This search looks for the strain along [100] under uniaxial stress at which the volume per atom of GaAlP2 (P-4m2) equals 20.72 Å³, to within 0.02 Å³. All runs are done with PET-OMat-S in UPET. The search is limited to the settings -1.5, 0, +1.5 and +3 %, since runs are possible there and nowhere else.

A first run at 0 % gives 20.88 Å³.

So far the result is too high. It is known that stretching a crystal usually gives it more volume. This points to -1.5 % as the next setting, which gives 20.71 Å³.

That lies within the tolerance around the target of 20.72 Å³. The search stops here.